# Adjustment of thickness of a film with (100) faces to obtain a prescribed mean nearest-neighbour distance for LiSiNO (Pca2_1)

The target is a mean nearest-neighbour distance of 1.697 Å for LiSiNO (Pca2_1), with an accepted deviation of 0.001 Å. The required thickness of a film with (100) faces is found from a series of PBEsol calculations in Quantum ESPRESSO. Only the settings 5.2, 7.8, 10.4 and 13 Å are available for runs.

Starting at 7.8 Å, the first result is 1.689 Å.

This value is below the target. Since the direction of the required change cannot be inferred from a single run, a second run is made at 13 Å, which gives 1.701 Å.

The target is enclosed by the runs at 7.8 Å and 13 Å. A setting between them, 10.4 Å, is therefore chosen, and 1.697 Å is obtained.

The search therefore ends, the target of 1.697 Å having been reached within the tolerance after three runs.

All runs described above are listed in the table below in the order in which they were carried out.

```
thickness (Å),mean nearest-neighbour distance (Å)
7.8,1.689
13,1.701
10.4,1.697
```